BaAlGeH (P3m1): locating the share of Ge replaced by Si that yields a chosen volume per atom

This entry records a search for the share of Ge replaced by Si at which BaAlGeH (P3m1) has a volume per atom of 20.484 Å³, to within 0.020 Å³. All runs use PET-OMAD-S in UPET. The accessible settings are limited to 0, 33.3, 66.7 and 100 %, and the answer is therefore confined to these values.

Starting at 100 %, the calculation yielded 20.358 Å³. Because the first run was made at the extreme setting and its result was too low, the search can proceed in one direction only. The run at 33.3 % followed and gave 20.620 Å³.

The last two results, joined by a straight line, indicate roughly 68 %. At 66.7 %, the closest setting, the result was 20.488 Å³. The result agrees with the target of 20.484 Å³ within the tolerance, so no further runs are needed. The search took three runs.